We search among 11 crystals of space group P3m1 that contain phosphorus for one with an elastic constant C12 of 50.69 GPa within 2.00 GPa, computing one candidate after the other with PET-MAD-S 1.6 in UPET 0.3.1.

From earlier calculations we already know the mean nearest-neighbour distance of every candidate. The table collects these values.

```
candidate    mean nearest-neighbour distance (Å)
AlB3AsP3                                  2.0345
Nb2Mo2P3C                                 2.3941
GaB2P3                                    2.0241
Al5BP2N4                                  1.8931
Al5In3P8                                  2.4119
GaBSbP                                    2.1455
Al3Ga3Sb5P                                2.5848
In8Sb3As2P3                               2.6397
Al2InPN2                                  2.0435
Al2InSbP2                                 2.4341
InBSbP                                    2.1935
```

To choose candidates, we use a trend from earlier results: among crystals of space group P3m1 that contain phosphorus, a larger mean nearest-neighbour distance mostly comes with a lower elastic constant C12.

AlB3AsP3 comes first. Its elastic constant C12 is 45.86 GPa. We need a smaller mean nearest-neighbour distance and take GaB2P3, with 2.0241 Å. It returns 50.09 GPa. That matches the target 50.69 GPa within the tolerance, and the search stops at this crystal after two runs.